## Screening crystals of space group P-3m1 for a target minimum direct gap

The question was which of 13 crystals of space group P-3m1 had a minimum direct gap of 3.0 eV, within 0.1 eV. The minimum direct gap was calculated for one candidate at a time with r2SCAN in VASP. The structures used here had previously been relaxed with PBE+D3(BJ). For all candidates, the mean atomic mass had already been established. It is listed below.

\begin{tabular}{lr}
\hline
candidate & mean atomic mass (u) \\
\hline
In2S3 & 65 \\
Pd3P2S8 & 49 \\
HfSn3Se8 & 97 \\
GaInS2 & 62 \\
Ga2S3 & 47 \\
ScAl2N3 & 23 \\
MgH2O2 & 12 \\
Al2S3 & 30 \\
ZrTe2O8 & 43 \\
Hf3Se2S4 & 91 \\
ZrTiS4 & 45 \\
Mo2Se3S & 77 \\
TiSn3Se8 & 86 \\
\hline
\end{tabular}

For crystals of space group P-3m1, a higher mean atomic mass had mostly coincided with a smaller minimum direct gap in earlier results, so candidates were selected with this in mind.

1. The calculation for GaInS2, the first candidate, gave 1.3 eV.
2. Since the result was too low, the next candidate was chosen with a lower mean atomic mass. This was Al2S3 (30 u), which gave 2.2 eV.
3. As the result lay below the target, MgH2O2 was taken next for its lower mean atomic mass of 12 u, and it gave 5.3 eV.
4. Based on a linear estimate from the last two results, the target corresponded to a mean atomic mass of about 25 u. Next came ScAl2N3, the nearest remaining candidate (23 u), which gave 2.9 eV.

This crystal therefore matched the target of 3.0 eV, and the search was complete after four runs.